**Search among crystals of space group Fdd2 for a target effective hole mass**

Among 12 crystals of space group Fdd2, one with an effective hole mass of 1.481 mₑ, within 0.030 mₑ, was sought. Each candidate was calculated in turn with r2SCAN in VASP.

Values of the band gap were available from earlier calculations for all candidates. They are collected in the table below.

```
candidate  band gap (eV)
Sb2O3               3.49
In2O3               1.18
ZrP2S6              2.41
Ca3P4               1.10
Sr3Sb4              0.50
Ba3P4               0.68
TiP2S6              1.67
Sr3As4              0.86
Au2O3               1.22
P2Se5               0.84
ZnPCN               2.00
As2O3               4.00
```

Candidates were chosen using a trend seen in earlier results for crystals of space group Fdd2, where a larger band gap mostly came with a larger effective hole mass. The search began with Ca3P4, whose effective hole mass came out as 1.314 mₑ. To raise the value, a larger band gap was needed. TiP2S6, with a band gap of 1.67 eV, came next and gave 1.476 mₑ. This crystal met the target of 1.481 mₑ and was therefore the one sought.